# Solving for biaxial strain in the (010) plane at a prescribed volume per atom of Al2GaIn2P5 (Cm)

For Al2GaIn2P5 (Cm), which biaxial strain in the (010) plane gives a volume per atom of 22.76 Å³ within 0.04 Å³? Calculations with GFN1-xTB in tblite 0.8.0 decide. Given: calculations can be carried out at -3, -2, -1 and 0 % and at no intermediate or further setting.

Run 1 (0 %): 23.30 Å³. The value so far is too high. Since stretching a crystal usually gives it more volume, the next setting is −2 %, on the side this indicates. It gives 22.75 Å³.

The result lies within the tolerance around the target 22.76 Å³. The search stops after two runs. Interpolating between the runs gives about −1.96 % for exactly 22.76 Å³.